Calculations with LAK in VASP, one candidate at a time, are used to find which of 11 crystals that contain gold has a maximum atomic spin moment of 3.528 μB, within 0.100 μB. These calculations start from structures that had already been relaxed with PBE. For each candidate, the density of states near the Fermi level is available from earlier calculations, as listed here.

```json
[
  {"candidate": "CrAuTe2", "structure": "P-3m1", "DOS within 0.2 eV of the Fermi level (states/eV per atom)": 0.32},
  {"candidate": "Mn2NiAuSb2", "structure": "R3m", "DOS within 0.2 eV of the Fermi level (states/eV per atom)": 0.19},
  {"candidate": "Mn2NiAuPb2", "structure": "R3m", "DOS within 0.2 eV of the Fermi level (states/eV per atom)": 0.40},
  {"candidate": "Mn2NiAuBi2", "structure": "R3m", "DOS within 0.2 eV of the Fermi level (states/eV per atom)": 0.20},
  {"candidate": "Mn4Zn3Au", "structure": "P4/mmm", "DOS within 0.2 eV of the Fermi level (states/eV per atom)": 0.40},
  {"candidate": "Cs2MnAuCl6", "structure": "P-3m1", "DOS within 0.2 eV of the Fermi level (states/eV per atom)": 0.45},
  {"candidate": "FeNiAu2", "structure": "P4/mmm", "DOS within 0.2 eV of the Fermi level (states/eV per atom)": 0.91},
  {"candidate": "TiAu", "structure": "Pmma", "DOS within 0.2 eV of the Fermi level (states/eV per atom)": 0.71},
  {"candidate": "NiAu", "structure": "WC type", "DOS within 0.2 eV of the Fermi level (states/eV per atom)": 1.51},
  {"candidate": "Ni3Au", "structure": "Cu3Au type", "DOS within 0.2 eV of the Fermi level (states/eV per atom)": 1.17},
  {"candidate": "CoAg2Au", "structure": "Pmm2", "DOS within 0.2 eV of the Fermi level (states/eV per atom)": 0.75}
]
```

For crystals that contain gold, earlier results suggest that the maximum atomic spin moment tends to be smaller when the density of states near the Fermi level is higher. We let this guide the search. The first candidate is TiAu, and its maximum atomic spin moment comes out as 0.938 μB. This is too low, so we turn to a crystal with a lower density of states near the Fermi level: Mn2NiAuSb2, with 0.19 states/eV per atom. It gives 4.240 μB. The linear estimate from the last two results is a density of states near the Fermi level of about 0.30 states/eV per atom. We take CrAuTe2, whose density of states near the Fermi level of 0.32 states/eV per atom is nearest, and obtain 3.558 μB. Since this crystal meets the target, the search is finished after three runs.